Screening films with (101) faces that contain silicon for a target surface energy

We search 12 films with (101) faces that contain silicon for a surface energy of 2.7 J/m², within 0.1 J/m², with one PBEsol calculation in VASP per candidate.

From earlier calculations, the candidates have the following mean nearest-neighbour distances.

| candidate | crystal structure | film | mean nearest-neighbour distance (Å) |
|---|---|---|---|
| TiNiSi4(101) | P4/mmm | 12.6 Å | 2.36 |
| NiRuSi4(101) | P4/mmm | 9.5 Å | 2.33 |
| ZrSiSe(101) | P4/nmm | 13.2 Å | 2.65 |
| Ta2Si(101) | I4/mcm | 3.9 Å | 2.58 |
| NiSi(101) | P4/mmm | 10.1 Å | 2.40 |
| Re2Si(101) | I4/mmm | 11.1 Å | 2.51 |
| WSi2(101) | I4/mmm | 8.9 Å | 2.55 |
| Cu2SiO4(101) | I-42m | 3.9 Å | 1.69 |
| Nb4CoSi(101) | P4/mcc | 7.7 Å | 2.51 |
| WMoSi4(101) | P4/mmm | 8.9 Å | 2.54 |
| CoNiSi4(101) | P4/mmm | 6.2 Å | 2.28 |
| Pt2Si(101) | I4/mmm | 16.4 Å | 2.42 |

Among films with (101) faces that contain silicon, a larger mean nearest-neighbour distance has mostly gone with a higher surface energy in earlier results. The choice is guided by this.

First, WMoSi4(101) is calculated, giving 2.5 J/m².

This is too low, so a crystal with a larger mean nearest-neighbour distance follows: Ta2Si(101) (2.58 Å), which gives 2.7 J/m².

This crystal matches the target of 2.7 J/m² within tolerance and is the one sought, found after two runs.